This section looks for the thickness of a film with (100) faces that gives IrO2 (rutile) a density of states near the Fermi level of 0.719 states/eV per atom, allowing a tolerance of 0.003 states/eV per atom. The calculations were carried out with optB86b-vdW in VASP. Prior to the calculations reported here, each structure was relaxed with PBEsol. Because the available runs cover just 4.5, 9, 13.5 and 17.9 Å, the question can only be answered to the resolution of these settings.

The search began with a run at 4.5 Å, giving 0.924 states/eV per atom. The first run used the setting at one end of the available range, and the value it gave was too high. This meant that only the settings on one side of it were left to try, so the next run used 9 Å, which gave 0.724 states/eV per atom. The value moved towards the target without reaching it, so 13.5 Å was tried next and gives 0.717 states/eV per atom. Since this is within the tolerance, the search stopped at this point, having taken three runs.